## A search over strain along [001] under uniaxial stress for the wanted density of TaWMo2Se8 (Cm)

Take TaWMo2Se8 (Cm). We change its strain along [001] under uniaxial stress until the density is 8.112 g/cm³, within 0.006 g/cm³. The calculations are PBE+D3(BJ), done in VASP. There are runs at 0, +0.75, +1.5 and +2.25 %. Those are the only settings we can use.

Start with +0.75 %. The value comes out at 8.149 g/cm³. Right now we are too high. From physics, stretching a crystal usually lowers its density. So the next run should use +2.25 %. That run gives 8.069 g/cm³. Draw a straight line through the last two runs. It hits the target at about +1.44 %. The nearest setting we can use is +1.5 %, and it gives 8.109 g/cm³. That result falls inside the tolerance. The search ends here, with three runs in total.